Calculations with RPBE in VASP 6.6.1 search 12 films that contain oxygen for an electron affinity of 4.2 eV, within 0.1 eV. One candidate is calculated at a time. The geometries come from an earlier relaxation with PBE. For each candidate, the band gap was calculated earlier. These values appear below.

<table>
<tr><th>candidate</th><th>crystal structure</th><th>film</th><th>band gap (eV)</th></tr>
<tr><td>ZnO(110)</td><td>zinc blende</td><td>9.8 Å</td><td>1.203</td></tr>
<tr><td>In2O3(0001)</td><td>–</td><td>10 Å, In at the surface</td><td>1.425</td></tr>
<tr><td>KSClO3(001)</td><td>–</td><td>7 Å, S at the surface</td><td>2.193</td></tr>
<tr><td>InCu3O2(0001)</td><td>R-3m</td><td>6.5 Å</td><td>0.933</td></tr>
<tr><td>YAlO3(11-20)</td><td>R-3c</td><td>10.6 Å</td><td>4.064</td></tr>
<tr><td>YIn3O6(0001)</td><td>–</td><td>10 Å, Y at the surface</td><td>1.802</td></tr>
<tr><td>KSeClO3(001)</td><td>–</td><td>7 Å, Se at the surface</td><td>1.135</td></tr>
<tr><td>LaCuSO(100)</td><td>P4/nmm</td><td>8.0 Å</td><td>1.700</td></tr>
<tr><td>SrMgO2(001)</td><td>Pnma</td><td>17.1 Å</td><td>2.766</td></tr>
<tr><td>HfSiO4(110)</td><td>F-43m</td><td>11.7 Å</td><td>0.711</td></tr>
<tr><td>HfO2(100)</td><td>P4_2/nmc</td><td>7.2 Å</td><td>3.745</td></tr>
<tr><td>SnO2(100)</td><td>P4_2/nmc</td><td>7.2 Å</td><td>0.395</td></tr>
</table>

Earlier results for films that contain oxygen show that those with a larger band gap mostly have a smaller electron affinity. This trend guided the choice of candidates.

The first calculation, for LaCuSO(100), gives 2.2 eV. The result is below the target. So the next candidate has a smaller band gap: HfSiO4(110), at 0.711 eV. It gives 4.7 eV. By a linear estimate, the target lies at a band gap of about 0.909 eV. The nearest candidate left is InCu3O2(0001) (0.933 eV). It gives 3.6 eV. Of the values computed in three runs, the one for HfSiO4(110) (4.7 eV) came closest. By those results and the search rule, the wanted crystal should have a band gap between 0.711 eV and 0.933 eV. No untried candidate falls there, so the search ends without a result.